There are 11 crystals that contain silicon. We need one with a Debye temperature of 352.4 K within 10.0 K. Each candidate is run separately with PET-OMat-S in UPET.

From earlier calculations, the volume per atom of every candidate is known. It is listed below.

| candidate | volume per atom (Å³) |
|---|---|
| Ni3PtSi4 (Pm) | 13.0 |
| TiNiSi (P-62m) | 13.2 |
| Nb8AlNi2Si (P422) | 16.5 |
| Si3C5 (P-43m) | 9.3 |
| CoIrSi2 (P2_1) | 12.3 |
| In2CdSiAs4 (I-42m) | 27.2 |
| HfPdRuSi2 (I-4m2) | 15.6 |
| Mg6SiGeSn (Imm2) | 23.2 |
| NiPdSiGe (Pmc2_1) | 14.4 |
| Ga4Si2SeS (I-4) | 23.1 |
| Ni3Pt2Si3Ge2 (P3m1) | 15.5 |

The choice follows a trend seen in earlier results. For crystals that contain silicon, those with a larger volume per atom mostly have a lower Debye temperature.

The first run is on HfPdRuSi2. It gives 396.6 K. Too high. We choose Nb8AlNi2Si, with a larger volume per atom of 16.5 Å³. It gives 415.1 K. The result for Nb8AlNi2Si moved away from the target, against the rule of thumb. The volume per atom does not decide alone. The search continues. Because the value is above the target, we look for a larger volume per atom and take Ga4Si2SeS (23.1 Å³). Its result is 349.3 K. The target was 352.4 K. This crystal meets it, so the search stops.